For Mo3Te2S4 (single layer) I look for the strain along a shortest lattice vector under uniaxial stress that brings the minimum direct gap to 2.735 eV, give or take 0.006 eV, using PBE0@PBE in GPAW 26.7.0. The structures were relaxed beforehand with PBEsol, not with the method used here. The settings available to me are -1.6, -0.8, 0, +0.8 and +1.6 %, and no others.

At +0.8 % the first run gives 2.768 eV. That is too high, and one run does not tell me which way to move, so I try -0.8 % next. It gives 2.838 eV.

The linear estimate from the last two runs is about +1.55 %. Nearest setting available: +1.6 %. Result: 2.732 eV. Close enough to 2.735 eV. I stop the search after three runs.